## Searching crystals that contain phosphorus for a given density

Which of 14 crystals that contain phosphorus has a density of 3.9 g/cm³, within 0.1 g/cm³? To answer this, the candidates are calculated one at a time with PET-OMat-S in UPET.

The mean atomic mass is already known for all candidates. It is given in the table below.

| candidate | structure | mean atomic mass (u) |
|---|---|---|
| Al6Sb5P | Pm | 66.8 |
| AlGa5P6 | Pm | 46.8 |
| Al2In3As2P3 | R3m | 64.1 |
| Al3In5Sb6P2 | Pm | 90.5 |
| AlIn4Sb2P3 | R3m | 82.3 |
| Ga5As4P | Imm2 | 67.9 |
| ZnCdP4 | F222 | 50.3 |
| In6Sb2P3N | P3m1 | 86.6 |
| LiZnPO4 | I-4 | 23.9 |
| In2B2SbAs2P | Pmm2 | 69.2 |
| P2Te2O9 | Cc | 35.5 |
| WMoAsP | Pmm2 | 96.4 |
| GaIn6P7 | R3m | 69.7 |
| Ga2InAs2P | P3m1 | 72.5 |

Earlier results for crystals that contain phosphorus show that those with a higher mean atomic mass mostly have a higher density. This guides the choice.

The first calculation is for Al3In5Sb6P2. Its density is 4.8 g/cm³.

This lies above the target. A crystal with a lower mean atomic mass is tried next: AlIn4Sb2P3, at 82.3 u. The result is 4.7 g/cm³.

The value is too high. So the search moves to a lower mean atomic mass. The next candidate is Ga2InAs2P (72.5 u), which gives 4.9 g/cm³.

Against the rule of thumb, Ga2InAs2P moved the result away from the target. So the mean atomic mass is only a rough guide. The search goes on. Since the value is too high, we try Al2In3As2P3, which has a lower mean atomic mass (64.1 u). Result: 4.2 g/cm³.

This is too high. So the next candidate should have a lower mean atomic mass. It is ZnCdP4, with a mean atomic mass of 50.3 u. It gives 4.0 g/cm³.

The value is close enough to 3.9 g/cm³. This crystal is therefore the answer.